# The shear modulus of crystals that contain zirconium: picking a crystal that meets a target

The task: among 11 crystals that contain zirconium, find one with a shear modulus of 124.8 GPa, give or take 5.0 GPa. Each candidate is calculated separately with PET-OMAD-S, using UPET 0.3.1.

We start from the mean nearest-neighbour distance of the candidates, which earlier calculations provide:

```
candidate   structure  mean nearest-neighbour distance (Å)
ZrHf2CN2         C2/m                                2.254
Zr3Cu2Rh         Cmmm                                2.795
ZrPtSn2Se8       C2/m                                2.590
ScZr3N4         Pm-3m                                2.264
ZrTiNbN3         Imm2                                2.153
ZrWGe            Ima2                                2.663
ZrHfTa2W2        Pmma                                2.840
Zr2HfCN2           C2                                2.266
ZrTa3Si4         Pmm2                                2.639
ZrTa2Nb2N5     I4/mmm                                2.181
ZrTiV2Si4          Pm                                2.459
```

This trend holds for crystals that contain zirconium in earlier results: a larger mean nearest-neighbour distance mostly comes with a lower shear modulus. It helps us decide which candidate to try. As a first try we take ZrPtSn2Se8. The calculated shear modulus is 19.6 GPa. This is too low, so a crystal with a smaller mean nearest-neighbour distance is chosen next: ZrTiNbN3, with a mean nearest-neighbour distance of 2.153 Å. It gives 133.3 GPa. A linear estimate from the last two results suggests a mean nearest-neighbour distance of roughly 2.186 Å. We take ZrTa2Nb2N5, whose mean nearest-neighbour distance of 2.181 Å is nearest, and get 128.3 GPa. This crystal meets the target, and we have found it after three runs.